We search for the shear strain between [0001] and [1-100] at which the mean nearest-neighbour distance of Ti3V2CN4 (R3m) equals 2.035 Å within 0.003 Å, using PBEsol in Quantum ESPRESSO 7.5. Runs can only be done at 0, +1.8, +3.6 and +5.4 %. Nothing in between is available.

We start at 0 % and obtain 2.070 Å. With the first run at an extreme setting giving too high a value, there was only one way to go, and +1.8 % was run next, giving 2.054 Å. A straight line through the two latest runs crosses the target at about +3.9 %. The run at +3.6 %, nearest to this, gives 2.037 Å. That is close enough to the target of 2.035 Å, so the search stops here after three runs.